Question: at which thickness of a film with (100) faces does the work function of VO2 (P4_2/mnm) reach 5.656 eV, within 0.007 eV? Calculations with PBE in SIESTA are used to find out. The crystal structures were relaxed beforehand with PBEsol. Calculations are limited to 4.5, 6.8, 9.1 and 11.3 Å.

Beginning with 6.8 Å, the value comes out at 5.630 eV. Since the value is too low and the trend is unknown, a test run follows at 11.3 Å: 5.672 eV.

The target lies between the results at 6.8 Å and 11.3 Å, so 9.1 Å is next. It gives 5.654 eV. This meets the target of 5.656 eV. Search ends.